## A search among crystals that contain germanium for a wanted value of Young's modulus

Among 10 crystals that contain germanium, I looked for one with a Young's modulus of 281 GPa (within 10 GPa), calculating candidates one by one with PET-MAD-S 1.6+D3(BJ) in UPET.

From earlier calculations, the mean nearest-neighbour distance is already available for all candidates:

| candidate | structure | mean nearest-neighbour distance (Å) |
|---|---|---|
| Cd2CuAg3Ge2Te8 | C2 | 2.648 |
| Si3GeSn2N8 | Pm | 1.797 |
| Zn2SiGeN4 | Pc | 1.838 |
| ZnGeN2 | R-3m | 2.069 |
| La6Ag2SiGeS14 | P3 | 2.473 |
| GeBiTe3 | P-31m | 2.672 |
| Ge2SnSe3S3 | P31m | 2.499 |
| GeSn2Se3S3 | P31m | 2.526 |
| Si3Ge3N8 | R-3m | 1.871 |
| Si4GeSnN8 | Pm | 1.755 |

Among crystals that contain germanium, a larger mean nearest-neighbour distance has generally gone together with a lower Young's modulus in earlier results. The selection here is guided accordingly.

1. Starting with Ge2SnSe3S3, the result is 50 GPa.
2. Too low, so Zn2SiGeN4 was next, as its mean nearest-neighbour distance of 1.838 Å is smaller. The result was 283 GPa.

With this result, the crystal sought has been found, after two runs.